# Searching crystals of space group Pm-3n for a given volume per atom

Let's find a crystal among 9 crystals of space group Pm-3n whose volume per atom is 18.46 Å³, within 0.70 Å³. We run the unnamed code with PBEsol on one candidate at a time. To guide the choice we have the mean atomic mass for all candidates, as listed here.

```
candidate  mean atomic mass (u)
Nb3Sn                     99.36
Si                        28.09
Ta3Sn                    165.39
SiC                       20.05
Zn                        65.38
V3Si                      45.23
Tl                       204.38
Ti                        47.87
La                       138.91
```

Earlier results for crystals of space group Pm-3n show that those with a higher mean atomic mass mostly have a larger volume per atom, and we use this to guide the choice.

We begin with SiC. The calculation gives 12.63 Å³. This is below the target. The next crystal is Zn, whose mean atomic mass of 65.38 u is higher. It gives 14.33 Å³. If we draw a straight line through the last two points, the target sits near a mean atomic mass of 175.51 u. The nearest remaining candidate is Ta3Sn, at 165.39 u, which gives 18.20 Å³. This result is close enough to 18.46 Å³, which makes it the crystal we were after.